## Pressure required for a chosen minimum direct gap in Sb2Te2S (Cm)

At what pressure does the minimum direct gap of Sb2Te2S (Cm) reach 0.501 eV, within 0.020 eV? We answer this with r2SCAN+D3(BJ) calculations in GPAW. Only 0, 1.5, 3 and 4.5 GPa can be used as settings for the runs.

We started at 0 GPa, which gives 0.691 eV. Starting from an extreme setting gave a value above the target. That leaves only the settings on one side, and 1.5 GPa comes next, at 0.503 eV. That is within the tolerance of the target, so the search stops here.